## Matching a wanted effective hole mass within crystals that contain lead: a computational search

We search 8 crystals that contain lead for one with an effective hole mass of 0.87 mₑ (to within 0.06 mₑ), calculating candidates one by one with LDA in SIESTA 5.4.2. The crystal structures were relaxed beforehand with PBE+D3(BJ). For each candidate, the minimum direct gap is already known from earlier calculations:

| candidate | structure | minimum direct gap (eV) |
|---|---|---|
| Nb2PbAs2O9 | I4/mmm | 1.2 |
| MgPbSeS | P3m1 | 0.4 |
| Nb2PbBi2O9 | I4/mmm | 2.1 |
| Nb2PbSb2O9 | I4/mmm | 2.0 |
| MgPbO2 | Amm2 | 1.2 |
| SiPbN2 | P3m1 | 1.1 |
| PbO | Pmn2_1 | 1.8 |
| SnPbP2 | R3m | 0.6 |

We are guided by a trend from earlier results for crystals that contain lead: a larger minimum direct gap mostly comes with a larger effective hole mass.

The first result, for Nb2PbSb2O9, is 0.78 mₑ. The result is below the target. Next is Nb2PbBi2O9, with a larger minimum direct gap of 2.1 eV, giving 0.86 mₑ. With this result the crystal meets the target of 0.87 mₑ, and we stop after two runs.